How to tune the maximum zone-centre vibration frequency of ZnTe (zinc blende) through the share of Zn replaced by Cd

We look for the share of Zn replaced by Cd at which ZnTe (zinc blende) has a maximum zone-centre vibration frequency of 217.8 cm⁻¹. A result within 3.0 cm⁻¹ of this counts as a match. All runs use bond-order in LAMMPS 22 Jul 2025. Only the following settings are open to us for calculations: 0, 25, 50, 75 and 100 %. Any answer must come from one of these.

To start, we run the calculation at 100 %. It gives 184.5 cm⁻¹. A value that is too low at an extreme setting narrows the search a good deal: only the settings on one side are left. Following this, we move on to 50 %. The calculation gives 236.5 cm⁻¹. If we draw a straight line through the last two results, it meets the target at roughly 68 %. We take the closest available setting, 75 %, and get 219.9 cm⁻¹. We have reached 217.8 cm⁻¹ within the tolerance, and the search ends here.